## Search over thickness of a film with (10-10) faces for a given density of states near the Fermi level of NiRu (R-3m)

The question addressed here is at which thickness of a film with (10-10) faces the density of states near the Fermi level of NiRu (R-3m) comes to 1.874 states/eV per atom, allowing a deviation of 0.010 states/eV per atom. Calculations with r2SCAN, run in VASP, are used to answer it. The crystal structures used here had already been relaxed with PBEsol before these calculations were run. Calculations in this data set can be run only at 3.7, 4.5, 5.2 and 6 Å, and no intermediate settings are available.

At 5.2 Å, the starting point, the calculation yields 1.753 states/eV per atom.

Being too low, this first value calls for a second run to find the direction. At 3.7 Å the result is 1.877 states/eV per atom. This is within the tolerance of the target, so the search ended here after two runs.